One by one, 10 films with (10-11) faces can be calculated with r2SCAN in VASP. The question is which of them has a work function of 3.2 eV, within 0.1 eV. Each candidate's mean nearest-neighbour distance has been calculated before. The values are as follows.

| candidate | crystal structure | film | mean nearest-neighbour distance (Å) |
|---|---|---|---|
| CdIr4(10-11) | R-3m | 7.1 Å | 2.64 |
| AlAg4(10-11) | R-3m | 10.0 Å | 2.75 |
| B(10-11) | R-3m | 8.0 Å | 1.69 |
| GeSb2Te2Se2(10-11) | R-3m | 7.1 Å | 2.63 |
| Al(10-11) | R-3m | 5.8 Å | 2.58 |
| VB2(10-11) | – | 8 Å, V at the surface | 1.87 |
| BaSr4(10-11) | R-3m | 10.9 Å | 4.23 |
| Ag(10-11) | R-3m | 4.9 Å | 2.82 |
| MoB2(10-11) | P6/mmm | 8.2 Å | 1.89 |
| RhPb(10-11) | P6/mmm | 12.1 Å | 2.67 |

Within films with (10-11) faces, earlier results link a larger mean nearest-neighbour distance to a smaller work function in most cases. That link steers the choice.

1. The first candidate is MoB2(10-11), with a work function of 4.9 eV.
2. Since the result is too high, the search turns to Ag(10-11), whose mean nearest-neighbour distance is larger at 2.82 Å. Its result is 4.5 eV.
3. The result lies above the target. We move to a crystal with a larger mean nearest-neighbour distance, BaSr4(10-11) (4.23 Å), and get 2.4 eV.

After three runs, the search stops here. The pattern in the data, together with the rule behind the search, places the wanted mean nearest-neighbour distance somewhere between 2.82 Å and 4.23 Å. None of the remaining candidates lies in that interval, and the best result so far is 2.4 eV, for BaSr4(10-11).